Target: a minimum direct gap of 3.1 eV, within 0.1 eV, among 14 crystals of space group R3m. Candidates are run one by one with PBEsol in PySCF. Structural relaxation used a different method, PBE. Known mean atomic masses of the candidates:

```
candidate  mean atomic mass (u)
CdZnS2                       60
Cd2SeS                       84
AlInAs2                      73
RbTaO3                       63
Al2SbAs                      63
KBrO3                        33
Zn2SeS                       60
GeTe                        100
AlInP2                       51
Pb2SeS                      131
CsNbO3                       55
HfTiPb2O6                    74
KNbO3                        36
AlBSbAs                      59
```

Guide for crystals of space group R3m, from earlier results: a higher mean atomic mass mostly comes with a smaller minimum direct gap.

Calculated first, KNbO3 has a minimum direct gap of 3.3 eV. Too high. Next comes CsNbO3, with a higher mean atomic mass of 55 u, giving 3.7 eV. The rule of thumb fails for CsNbO3, whose result moved off target. Since mean atomic mass is not all that counts, more candidates follow. With the value above the target, we moved to RbTaO3, whose mean atomic mass of 63 u is higher, and found 3.1 eV. This crystal is the one looked for, found after three runs.